## Target work function: candidates among films that contain aluminium

Which of 10 films that contain aluminium has a work function of 4.77 eV, within 0.03 eV? We calculate the work function one candidate at a time with PBEsol in GPAW 26.7.0.

The table lists the mean nearest-neighbour distance for each candidate, taken from earlier calculations.

```
candidate        crystal structure                     film  mean nearest-neighbour distance (Å)
AlNi2Cu(110)                  Pmm2                    4.2 Å                                2.425
TiAl2Cu(110)                P4/mmm                    6.0 Å                                2.595
Ta5Al4Ge6(0001)                  –  11 Å, Al at the surface                                2.636
Al2CuRh(110)                P4/mmm                    8.4 Å                                2.533
AlRu(110)                CsCl type                    6.3 Å                                2.561
HfAl2(10-10)              P6_3/mmc                    4.5 Å                                2.693
TaNbAl6(010)                  C2/m                    3.8 Å                                2.651
MnAl2Fe(110)                P4/mmm                    8.1 Å                                2.493
Al2CoPt(010)                Pmc2_1                   20.6 Å                                2.429
Ti2AlGa(110)                  Pmmm                    9.2 Å                                2.748
```

Candidates are chosen using a trend seen in earlier results for films that contain aluminium. Those with a larger mean nearest-neighbour distance mostly show a smaller work function. The first candidate is HfAl2(10-10), and its work function comes out as 3.93 eV. Too low. The next choice is AlNi2Cu(110), whose mean nearest-neighbour distance of 2.425 Å is smaller, and its result is 4.89 eV. Linear estimate from the last two results: a mean nearest-neighbour distance of about 2.458 Å. The nearest remaining candidate, Al2CoPt(010) at 2.429 Å, gives 4.88 eV. Since the value is above the target, we turn to Al2CuRh(110), with a larger mean nearest-neighbour distance of 2.533 Å. It returns 4.76 eV. With this, the crystal that was looked for is found.